Here we want to know what biaxial strain in the (11-20) plane brings the mean nearest-neighbour distance of Al2Cu (CdI2 type) to 2.585 Å, within a tolerance of 0.003 Å. Each step is a calculation with PET-OMat-S using UPET. In this tutorial, the only settings we can run are 0, +1.5, +3 and +4.5 %.

To begin, a run at 0 % yields 2.576 Å.

So far the value is too low. Since stretching a crystal usually moves its atoms apart, the next setting should lie on the side this points to, so we try +3 %. It gives 2.609 Å.

Using a straight line through the two latest results, the estimate is about +0.8 %. The closest setting we can use is +1.5 %, and it yields 2.591 Å.

Neighbouring settings 0 % and +1.5 % bracket the target of 2.585 Å, yet neither comes within the tolerance, so no setting works here. Of the two, +1.5 % comes closest, giving 2.591 Å. Drawing a straight line between the two results, we would reach the target at about +0.9 %.

Below, each run from the steps above appears once, in the same order as in the text.

| strain (%) | mean nearest-neighbour distance (Å) |
|---|---|
| 0 | 2.576 |
| 3 | 2.609 |
| 1.5 | 2.591 |